Locating the biaxial strain in the (11-20) plane at which Zn2Cd3Se5 (R3m) attains a target band gap

We determine the biaxial strain in the (11-20) plane at which the band gap of Zn2Cd3Se5 (R3m) reaches 0.439 eV within 0.007 eV, using PBEsol calculations in Quantum ESPRESSO 7.5. Calculations are available only at the following settings: 0, +0.5, +1 and +1.5 %.

The first run, at 0 %, gives 0.527 eV. An extreme setting was tried first. Its result was too high, which leaves only the settings on one side of it. Of these, +0.5 % is run next and gives 0.482 eV. A straight line through the last two runs reaches the target at about +0.98 %. The nearest available setting, +1 %, gives 0.436 eV. This agrees with the target within the tolerance. The search ends after three runs.

All runs described above are listed below in the order performed.

| strain (%) | band gap (eV) |
|---|---|
| 0 | 0.527 |
| 0.5 | 0.482 |
| 1 | 0.436 |